Question for this entry: at which biaxial strain in the (001) plane does the mean nearest-neighbour distance of Ga8In2Sb5As5 (Cm) come to 2.501 Å (within 0.002 Å)? I answer it with PBEsol runs in the unnamed code. The settings open to me are -2, -1, 0, +1 and +2 %, and nothing else.

The first run, at 0 %, gives 2.523 Å. So far the result is too high. I know that stretching a crystal usually moves its atoms apart, so the next setting to try was -1 %. It gave 2.512 Å. The linear estimate from the last two runs is about -2.0 %. I used -2 %, the closest setting, and got 2.502 Å. This is within tolerance, so the search ends after three runs.